Goal: find the biaxial strain in the (0001) plane at which the maximum zone-centre phonon frequency without LO shift of Ga2SiTe (P3m1) reaches 383.36 cm⁻¹, within 2.00 cm⁻¹. Calculations with PET-OMat-S+D3(BJ) in UPET 0.3.1. The available settings are -1, 0, +1 and +2 %, and no others can be run.

First run at 0 % gives 370.45 cm⁻¹.
The value falls short of the target. A probe at +1 % returns 357.58 cm⁻¹.
Straight-line estimate: -1.0 %. Next run at -1 %, the nearest available, returns 382.47 cm⁻¹.
This is within tolerance of the target, so the search ends.